Take SrHfO3 (Pnma). We change its share of Hf replaced by Nb until the volume per atom is 13.65 Å³, within 0.02 Å³. The calculations are SevenNet-0, done in SevenNet. There are runs at 0, 25, 50, 75 and 100 %. Those are the only settings we can use.

The search begins at 100 %, which gives 13.57 Å³.

At the extreme setting used first, the computed value is too low. The remaining settings lie on a single side, and 50 % is taken next. It gives 13.72 Å³.

Use the last two points for a linear estimate. That gives about 73 %. The available setting nearest to it is 75 %, with 13.64 Å³.

That result falls inside the tolerance. The search ends here, with three runs in total.